# Finding the share of Al replaced by Ti that gives AlN (rock salt) a chosen transverse speed of sound

For AlN (rock salt), we search for the share of Al replaced by Ti that brings the transverse speed of sound to 6.1 km/s, allowing a deviation of 0.1 km/s. All runs use PET-OMAD-S in UPET. Only the following settings are available for runs: 0, 25, 50, 75 and 100 %.

At 75 %, the starting point, the result is 5.9 km/s. The first value lies below the target. To learn which way to move, we add a run at 100 %, giving 5.5 km/s. Since the value moved the wrong way, the next setting is 25 %, on the other side. The result is 7.1 km/s. Since the target falls between the values at 25 % and 75 %, the next run is at 50 %, in between. The result is 6.2 km/s. Since this is within the tolerance, the search is finished after four runs. For the exact value of 6.1 km/s, interpolation between the runs gives a setting of about 58.3 %.